We seek, among 13 films that contain yttrium, one with a surface energy of 1.013 J/m² (tolerance 0.080 J/m²). Candidates are calculated one by one with PET-OMat-S in UPET. The following table lists the mean nearest-neighbour distance for each candidate, taken from earlier calculations.

\begin{tabular}{lrrr}
\hline
candidate & crystal structure & film & mean nearest-neighbour distance (Å) \\
\hline
YSc2AlInN5(010) & Imm2 & 9.2 Å & 2.1892 \\
Y2MgC2(11-20) & P-6m2 & 5.6 Å & 2.2429 \\
YNbN2(11-20) & P6\_3/mmc & 4.7 Å & 2.0888 \\
YCrO3(001) & Pnma & 5.2 Å & 2.0085 \\
Y2Ni2BiSb(11-20) & R3m & 9.1 Å & 2.6568 \\
YPb3(111) & Cu3Au type & 14.1 Å & 3.2579 \\
YTiGe(100) & P4/nmm & 10.0 Å & 2.7823 \\
YS(001) & rock salt & 8.2 Å & 2.6930 \\
YB6(111) & Pm-3m & 11.8 Å & 1.8023 \\
YTaC2(11-20) & R-3m & 4.9 Å & 2.2195 \\
YSc(11-20) & WC type & 10.3 Å & 3.2843 \\
YVAl6(100) & I4mm & 8.0 Å & 2.7082 \\
YCo2B2(101) & I4/mmm & 10.0 Å & 2.1262 \\
\hline
\end{tabular}

For films that contain yttrium, earlier results show the surface energy is mostly lower where the mean nearest-neighbour distance is larger. That points the way. The first candidate is YTaC2(11-20). Its surface energy comes out at 2.578 J/m². The result is too high, so a crystal with a larger mean nearest-neighbour distance comes next: YSc(11-20), with a mean nearest-neighbour distance of 3.2843 Å. It gives 0.988 J/m². This is the crystal we were looking for, so the search ends here.